Finding the biaxial strain in the (0001) plane at which WMoN2 (P-6m2) has the wanted volume per atom

The question for WMoN2 (P-6m2) is at which biaxial strain in the (0001) plane its volume per atom reaches 9.74 Å³, within 0.03 Å³. We answer it with PBEsol calculations in VASP 6.6.1. We can run the calculation at -2.4, -1.2, 0, +1.2 and +2.4 %, but not at settings between these values.

A first run at 0 % yields 9.89 Å³.
Our current value was too high. Physics helps here: stretching a crystal usually gives it more volume. That fixes the side of the next setting, −1.2 %, and the run there gave 9.75 Å³.
This lies close enough to the target value of 9.74 Å³, so no further runs are needed.